This page tracks a search: what strain along [001] under uniaxial stress brings the volume per atom of ZnCd2Te3 (Imm2) to 31.74 Å³, to within 0.01 Å³? The calculations use bond-order in LAMMPS. We can run the calculations only at -0.75, 0, +0.75 and +1.5 %.

The first run, at 0 %, gives 31.67 Å³.

The current value is too low. Physics tells us that stretching a crystal usually gives it more volume. On that basis we pick +0.75 % next and get 31.74 Å³. That is close enough to the target of 31.74 Å³, and the search ends.